**Selecting from crystals of four elements by Young's modulus**

This section searches 12 crystals of four elements for one with a Young's modulus of 246 GPa, within 10 GPa, calculating one candidate at a time with PET-OMAD-S in UPET.

Known values of volume per atom, from earlier calculations, are collected in the table below for all candidates.

| candidate | structure | volume per atom (Å³) |
|---|---|---|
| HfTaNbC3 | Imm2 | 11.337 |
| Al4SbAs2P | R3m | 23.647 |
| Zr2Ta3Si2C3 | R3m | 13.942 |
| AuSbTeSe | R3m | 24.223 |
| AlIn3Sb2As2 | C2 | 29.753 |
| ZnCdHgTe3 | Cm | 32.136 |
| YNbBe2Ge2 | P-3m1 | 15.187 |
| Ta5NbC3N3 | Amm2 | 11.610 |
| Be3Cd3Se2S4 | P3m1 | 20.134 |
| La3Ge2N3O4 | Immm | 12.591 |
| Ga2In3As3P2 | R3m | 24.910 |
| In3CuSb2S2 | P-4m2 | 26.993 |

For crystals of four elements, earlier results point to a trend: a larger volume per atom mostly comes with a lower Young's modulus. The choice of candidates follows it.

First comes AlIn3Sb2As2, whose Young's modulus comes out as 61 GPa.

For Be3Cd3Se2S4, chosen for its smaller volume per atom of 20.134 Å³ after a result that was too low, the calculation gives 66 GPa.

With the value below the target, HfTaNbC3 is tried next for its smaller volume per atom of 11.337 Å³. The result is 395 GPa.

Next is YNbBe2Ge2, with a volume per atom of 15.187 Å³, closest among the remaining candidates to the estimate of 15.321 Å³ from a straight line through the last two results. It gives 247 GPa.

That is close enough to 246 GPa, so the search stops after four runs.